Task: find the pressure at which GeBi2Te2S2 (I-4m2) has a lattice parameter a of 5.9350 Å, give or take 0.0100 Å. Each run uses PBE in CP2K. Only a fixed set of settings is allowed: 0, 2, 4 and 8 GPa.

We start at 8 GPa. The result is 5.7856 Å. The result so far is too low. Physics gives a guide here: pressure usually shortens the lattice parameters. Following it, we choose 2 GPa and obtain 5.9652 Å. The runs at 2 GPa and 8 GPa lie on either side of the target. A run at 4 GPa, in between, gives 5.8985 Å. No setting meets the target. The settings 2 GPa and 4 GPa are neighbours, and 5.9350 Å falls between their results. Both miss the tolerance. The nearer is 2 GPa, with 5.9652 Å. Linear interpolation puts the target at roughly 2.9 GPa.

Here are all the runs from this section, listed in the order they were made.

```
pressure (GPa)   a (Å)
8               5.7856
2               5.9652
4               5.8985
```